At what share of In replaced by Al does the entropy at 298 K of InP (zinc blende) reach 23.8 J/(K·mol of atoms), to within 0.6 J/(K·mol of atoms)? We answer this with PBEsol calculations in VASP. Calculations are available only at 0, 25, 50, 75 and 100 %, so the answer has to be one of these settings.

At 0 %, the starting point, the result is 32.3 J/(K·mol of atoms). The first run used a setting at the end of the available range, and its result was too high. Only settings on one side therefore remain, and the next to try is 50 %, which gives 26.7 J/(K·mol of atoms). A straight line through the last two runs reaches the target at about 76 %. The nearest available setting is 75 %, which gives 23.9 J/(K·mol of atoms). We have thus reached 23.8 J/(K·mol of atoms) within the tolerance, and the search finishes here.